**How the pressure can be chosen to give Sr2ZnN2 (I4/mmm) a required density**

Our question concerns Sr2ZnN2 (I4/mmm): for which pressure is its density equal to 5.07 g/cm³, within a tolerance of 0.05 g/cm³? We answer it by calculation, using VASP 6.6.1 with PBEsol. The available settings are limited to 0, 5, 10 and 20 GPa, and the answer must be sought among these.

A first calculation is made at 0 GPa. The result is 4.79 g/cm³.

The value so far is too low. We know that pressure raises the density, so the next setting to try is 5 GPa. It gives 5.09 g/cm³.

The value agrees with the target of 5.07 g/cm³ within the tolerance, which concludes the search after two runs.

An interpolation between the runs suggests that the value of exactly 5.07 g/cm³ corresponds to roughly 4.67 GPa.